Among 11 crystals of two elements, a crystal with a maximum zone-centre phonon frequency without LO shift of 522.8 cm⁻¹, within 10.0 cm⁻¹, was sought. Candidates were calculated one after another with PBEsol+D3 in GPAW 26.7.0.

Earlier calculations had already given the mean nearest-neighbour distance of every candidate. These values were as follows.

```
candidate    structure  mean nearest-neighbour distance (Å)
MgF2            rutile                                1.979
AlAs         rock salt                                2.612
SiC          rock salt                                2.016
ZnF2            rutile                                2.004
GaAs          wurtzite                                2.447
ZnTe       zinc blende                                2.599
Li3P          P6_3/mmc                                2.433
ZnSe       zinc blende                                2.414
GaAs       zinc blende                                2.450
SnS2         CdI2 type                                2.564
InTe         rock salt                                3.053
```

In earlier results for crystals of two elements, those with a larger mean nearest-neighbour distance had mostly shown a lower maximum zone-centre phonon frequency without LO shift. The candidates were selected on this basis. The search started with InTe, for which the result was 92.9 cm⁻¹. This was too low, so a crystal with a smaller mean nearest-neighbour distance came next: SiC, with 2.016 Å. It gave 430.3 cm⁻¹. Since the value was below the target, the search moved to a smaller mean nearest-neighbour distance with MgF2, at 1.979 Å, which gave 519.3 cm⁻¹. This was the crystal that had been looked for, and the search ended.